# Finding the pressure that gives NaMnPO4 (Pnma) a desired effective electron mass

For NaMnPO4 (Pnma), we searched for the pressure that brings the effective electron mass to 0.87 mₑ, allowing a deviation of 0.02 mₑ, using r2SCAN+rVV10 as implemented in the unnamed plane-wave code. Runs are available at 0, 3, 6, 9 and 12 GPa and at no other settings.

At 3 GPa, the starting point, the result is 0.47 mₑ. That falls short of the target. To find out which way the setting should move, we ran a second calculation at 0 GPa, which gives 0.46 mₑ.

This was a step in the wrong direction. Going to the other side instead, at 9 GPa, gives 0.88 mₑ. This meets the target of 0.87 mₑ within the tolerance, which concludes the search. An interpolation between the runs places a value of exactly 0.87 mₑ at roughly 8.85 GPa.